### Determination of the biaxial strain in the (001) plane that yields a prescribed strain normal to the plane in ZrO2 (P2_1/c)

Calculations with PBEsol in Quantum ESPRESSO 7.5 are used to find the biaxial strain in the (001) plane for which ZrO2 (P2_1/c) attains a strain normal to the plane of 3.31 %, to within 0.30 %. The settings considered here are restricted to -3, -1.5, +1.5 and +3 %.

The search is begun at +1.5 %, where -1.35 % is found.

It is known that a crystal that is stretched in a plane usually gets thinner across it. With the current value too low, the calculation was therefore repeated at -3 %, which yielded 3.21 %.

This lies within the tolerance, and the search was concluded after two runs.